Find the biaxial strain in the (001) plane for which the volume per atom of Mo2B (I4/mcm) equals 12.26 Å³, within 0.02 Å³. The calculations use MACE-MPA-0 and run in MACE 0.3.16. The runs can be done at -2, -1, 0, +1 and +2 %. No other settings are possible.

We start at 0 %. The result is 12.03 Å³. The value so far is too low. We know that stretching a crystal usually gives it more volume. So the next setting is +1 %, on the side this points to. It gives 12.13 Å³.

By a linear estimate, the target is reached at about +2.3 %. We take +2 %, the nearest setting. The run gives 12.25 Å³. This value is close enough to the target of 12.26 Å³. The search stops here.